Which of 10 crystals of four elements has a maximum zone-centre phonon frequency without LO shift of 476 cm⁻¹, to within 20 cm⁻¹? Calculations with BEEF-vdW in VASP 6.6.1, one candidate at a time, answer this.

We already have the volumes per atom of all the candidates from earlier work:

| candidate | structure | volume per atom (Å³) |
|---|---|---|
| MgSn3C4N8 | R-3m | 15.398 |
| AlGaIn2Se4 | I-42m | 27.615 |
| MgBeGe2As4 | I-4 | 23.185 |
| TiNbAlW | P4mm | 16.614 |
| Mg2NbAlO6 | Fm-3m | 11.088 |
| MgBeSi2As4 | I-4 | 21.850 |
| AlGaIn2Sb4 | P-4m2 | 33.901 |
| NbAlPb2O6 | Fm-3m | 12.481 |
| AlGaIn2As4 | P-4m2 | 26.956 |
| AlGaIn2S4 | I-42m | 24.645 |

In earlier work on crystals of four elements, the maximum zone-centre phonon frequency without LO shift has generally been lower where the volume per atom is larger, so we pick candidates with that in mind. We start with AlGaIn2Sb4, which gives 298 cm⁻¹. Since the value is too low, a crystal with a smaller volume per atom comes next. That is AlGaIn2As4, at 26.956 Å³, and it yields 340 cm⁻¹. Too low, then, so we look for a smaller volume per atom and pick AlGaIn2S4 (24.645 Å³). The result is 436 cm⁻¹. From a straight line through the last two results, the volume per atom we want is about 23.682 Å³. The nearest remaining candidate is MgBeGe2As4 (23.185 Å³), giving 462 cm⁻¹. That matches the target of 476 cm⁻¹, and the search stops after four runs.